# Choice of biaxial strain in the (001) plane for a target density in PdPtSi2 (Pmc2_1)

The task in this entry is to find the biaxial strain in the (001) plane at which the density of PdPtSi2 (Pmc2_1) comes to 9.82 g/cm³, with a tolerance of 0.01 g/cm³. I use SevenNet-0 in SevenNet. The available settings are limited to -3, -2, -1 and 0 %. No other settings can be run.

At 0 % the result is 9.71 g/cm³. I next try −1 %, because the current value is too low and stretching a crystal usually lowers its density. The run gives 9.77 g/cm³.

On a straight line through the last two runs the target lies at about −1.8 %, so I go to −2 %, the nearest setting on offer. It gives 9.82 g/cm³. This is within the tolerance, so I stop here.